My goal was a mean nearest-neighbour distance of 2.237 Å for BaSnCO (P3m1), within 0.001 Å, by adjusting the pressure. I did the calculations in SevenNet 0.13.0 at the SevenNet-0 level. Any run I do has to be at one of 0, 1, 2, 3 and 4 GPa, as no other settings are possible.

I began with 0 GPa, which gave 2.250 Å. The value so far was too high. Since pressure usually brings the atoms closer together, I knew which side to go to, and the next run at 1 GPa gave 2.243 Å.

From a linear estimate based on the last two results, the target should lie near 1.9 GPa. I ran the closest available setting, 2 GPa, and got 2.236 Å. That falls within the tolerance, so I did not need further runs. It took three runs in all.